# TiSi (Cmmm): setting the mean nearest-neighbour distance through the choice of biaxial strain in the (010) plane

To find the biaxial strain in the (010) plane at which TiSi (Cmmm) has a mean nearest-neighbour distance of 2.576 Å (within 0.004 Å), I ran a series of AM05 calculations in VASP 6.6.1. It should be said that the calculations are restricted to -1.6, -0.8, 0, +0.8 and +1.6 %.

At 0 %, the calculation gives 2.620 Å. At this point the result is too high. It is known that stretching a crystal usually moves its atoms apart, so the search moves to −0.8 %. This gives 2.598 Å. A straight line through the last two runs reaches the target at about −1.60 %. The nearest available setting is −1.6 %, which gave 2.578 Å. This lies within the tolerance, so the search ends here.